We now ask which of 10 crystals of space group Pmm2 has a formation energy of -1.2907 eV/atom, within 0.1000 eV/atom. The formation energy is calculated with PBEsol in Quantum ESPRESSO, one candidate at a time.

The following table gives the mean nearest-neighbour distance for each candidate, as obtained in earlier calculations.

```
candidate	mean nearest-neighbour distance (Å)
Ag2AuPd	2.802
AlCu3	2.523
Cd4Te3Se	2.729
ZrHf2TiO8	2.021
Fe2CoNi3Pt2	2.486
In4Sb3P	2.687
TiMoN2	2.128
AlIn3SbAs3	2.572
Co2NiPtSi2Ge2	2.364
Si3GeO8	1.779
```

The choice is guided by what earlier results show for crystals of space group Pmm2. Within this group, a larger mean nearest-neighbour distance mostly comes with a higher formation energy. We begin with ZrHf2TiO8, which gives -3.4076 eV/atom. We are below the target, and a crystal with a larger mean nearest-neighbour distance comes next: AlIn3SbAs3, at 2.572 Å. Its result is -0.1917 eV/atom. The last two results give a linear estimate. The target should lie at a mean nearest-neighbour distance of about 2.384 Å. Among those left, Co2NiPtSi2Ge2 is closest at 2.364 Å. It yields -0.3486 eV/atom. The result is above the target. We therefore choose a candidate with a smaller mean nearest-neighbour distance, namely TiMoN2 at 2.128 Å, and obtain -1.2976 eV/atom. At -1.2976 eV/atom, TiMoN2 is close enough to -1.2907 eV/atom, and the search is complete after four runs.